# Search over strain along [010] under uniaxial stress for the volume per atom of TiSeS (I2_12_12_1)

Search over strain along [010] under uniaxial stress for TiSeS (I2_12_12_1). Target volume per atom: 25.52 Å³ ± 0.03 Å³. Method PBEsol, program VASP 6.6.1. The grid of settings is fixed at -1, 0, +1 and +2 %, so every run has to use one of these.

First run at +2 % gives 25.86 Å³. As stretching a crystal usually gives it more volume, a value that is too high calls for a step toward +1 %. That run gives 25.68 Å³. The last two runs put the target at about +0.1 % on a straight line. The closest setting, 0 %, gives 25.51 Å³. That meets the target of 25.52 Å³ within tolerance. Search closed after three runs.

Below is each run from this entry, listed in the order it was made.

| strain (%) | volume per atom (Å³) |
|---|---|
| 2 | 25.86 |
| 1 | 25.68 |
| 0 | 25.51 |